### Picking out one of the crystals that contain palladium by its formation energy

The question is which of 15 crystals that contain palladium has a formation energy of −0.5500 eV/atom, within 0.0300 eV/atom. We calculate the formation energy with PBEsol in VASP, one candidate at a time. The table below lists the volume per atom for every candidate, taken from earlier calculations.

| candidate | structure | volume per atom (Å³) |
|---|---|---|
| Zr2Ni4PdIrSi8 | Pm | 14.0 |
| RbDyPdO3 | Imm2 | 14.5 |
| Cu4AgPdSn2 | R3m | 15.0 |
| HfAlPd2 | P4/mmm | 15.6 |
| Sr2AlPd2 | Fdd2 | 23.9 |
| Co5Pd | Amm2 | 11.2 |
| Pd3PtRu2Si3 | Amm2 | 13.9 |
| Fe3NiPdPt | P4mm | 12.7 |
| FeNi2Pd | P4/mmm | 11.8 |
| PdGe2 | Cmce | 17.1 |
| PdPtP | P-62m | 14.5 |
| CuAuPdSn | P3m1 | 18.2 |
| CoNi2Pd3Si3 | I-4m2 | 14.0 |
| Co3Ni3Pd | R3 | 11.0 |
| Fe3Pd | P-3m1 | 12.4 |

Among crystals that contain palladium, a larger volume per atom has mostly gone with a lower formation energy in earlier results, so we can use the volume per atom as a guide. We start with Zr2Ni4PdIrSi8, and its formation energy comes out at −0.5919 eV/atom. Too low. We go to a smaller volume per atom and take Pd3PtRu2Si3, whose volume per atom is 13.9 Å³. That gives −0.5585 eV/atom. Since the result is within the tolerance of the target value, this is the crystal we wanted.